At which biaxial strain in the plane normal to [111] does the energy above the undeformed crystal of Cu3N (Pm-3m) reach 0.8 meV/atom, within 0.2 meV/atom? Calculations with PBEsol in the unnamed code answer this. Each run must use one of the following settings: -2.5, -2, -1.5, -1 and -0.5 %.

Starting at -2 %, the result is 3.5 meV/atom. The value is too high, and the energy rises as the crystal is deformed further. The next setting is therefore -1.5 %, with a result of 1.9 meV/atom.

Since the last step fell short, the next run goes on to -1 % and gives 0.8 meV/atom. The result lies within the tolerance of the target, and the search stops after three runs.